# Search over biaxial strain in the (001) plane for a chosen in-plane stress of Ti4NbN5 (I4/m)

Search over biaxial strain in the (001) plane for Ti4NbN5 (I4/m): the in-plane stress should come to -9.959 GPa within 2.000 GPa. Calculations: PBE, VASP 6.6.1. The available settings are -3, -1.5, +1.5 and +3 %, and no runs can be made at other values.

First run at +1.5 %: 8.734 GPa. The value so far is too high. Since more stretching needs more tensile stress, the next setting is -1.5 %, which gives -11.001 GPa.

That is near enough to -9.959 GPa, so the search ends after two runs. Interpolated, the setting for exactly -9.959 GPa is about -1.34 %.